# Locating the pressure at which ZrC (rock salt) attains a given bulk modulus

The pressure at which the bulk modulus of ZrC (rock salt) attains 243.16 GPa, within 1.00 GPa, was located by means of PBEsol calculations in VASP. Runs are available at 0, 1.5, 3 and 6 GPa and at no other settings.

At 0 GPa, the initial run gave a value of 236.70 GPa.

The result at the limiting setting was too low, which left a single direction open for the search. The value obtained with 1.5 GPa was 242.69 GPa. With this value inside the tolerance, the search was concluded.